Aim: find the biaxial strain in the (001) plane at which the volume per atom of WSe3 (P4/mbm) reaches 33.1 Å³, within 0.1 Å³. Calculations with PBE+D3(BJ) in VASP answer this. The choice of setting is limited to -1.5, -0.75, 0, +0.75 and +1.5 %.

The search starts at 0 %. The result is 33.5 Å³. The value is too high. We know that stretching a crystal usually gives it more volume. So we move to −0.75 %. The result is 33.1 Å³. The target 33.1 Å³ is met within the tolerance. The search ends here.